### Identification of a crystal with a specified formation energy among crystals that contain hafnium

For 10 crystals that contain hafnium, the task is to find one whose formation energy equals −2.50 eV/atom within 0.07 eV/atom, by calculating the formation energy of single candidates in Quantum ESPRESSO 7.5 with PBE. For guidance, the mean atomic mass of every candidate, known in advance, is tabulated below.

\begin{tabular}{lrr}
\hline
candidate & structure & mean atomic mass (u) \\
\hline
Hf3VCN3 & Amm2 & 80.1 \\
Sr3HfTi2O9 & P4/mmm & 45.4 \\
ZrHf4N5 & I4/mmm & 87.5 \\
Ca2ZrHfS6 & R3 & 54.2 \\
Ca2HfSnO6 & Fm-3m & 47.3 \\
ZrHf2WC4 & C2/m & 85.0 \\
HfSe2 & fluorite & 112.1 \\
Zr3HfCN3 & Amm2 & 63.3 \\
HfTa2N3 & P-3m1 & 97.1 \\
NaLiHfWO6 & R3 & 48.8 \\
\hline
\end{tabular}

Among crystals that contain hafnium, a higher mean atomic mass has mostly been found together with a higher formation energy in earlier results, and the search is guided accordingly.

Starting with Hf3VCN3, a value of −1.38 eV/atom was obtained.

To bring the value down, the search moved to a lower mean atomic mass: Ca2HfSnO6, with 47.3 u, gave −2.66 eV/atom.

A linear estimate from the last two points places the target near a mean atomic mass of 51.4 u. The closest remaining candidate is NaLiHfWO6, at 48.8 u, which yielded −2.54 eV/atom.

This is within the tolerance of the target, so this crystal is the one sought, and the search was ended after three runs.